This memo reports a search among 13 crystals that contain tungsten for one with a Fermi velocity of 2.501 ×10⁵ m/s, to within 0.200 ×10⁵ m/s. Candidates are calculated one after another with PBEsol using VASP. Structures used here had been relaxed beforehand with PBE.

Listed below is the mean atomic mass of each candidate, known in advance.

```
candidate	mean atomic mass (u)
NbWC (P3m1)	96.25
MnW (R-3m)	119.39
TaW (Cmmm)	182.39
TiWN2 (P3m1)	64.93
HfWN2 (P-6m2)	97.59
HfWSi2 (P4/mmm)	104.62
WMoN2 (Imm2)	76.95
VWC (P3m1)	82.26
TaWMo (P3m1)	153.58
WMo (R-3m)	139.90
WMo3 (R-3m)	117.92
TaWC (P3m1)	125.60
NbW (P2_1/m)	138.37
```

Guided by earlier results for crystals that contain tungsten, where a higher mean atomic mass mostly came with a higher Fermi velocity, the search picks candidates accordingly.

First up is TaWMo, at 7.260 ×10⁵ m/s. Too high. Moving to a lower mean atomic mass, the next candidate is TiWN2 (64.93 u), which gives 2.581 ×10⁵ m/s. Target of 2.501 ×10⁵ m/s met. This crystal is the one the search was after.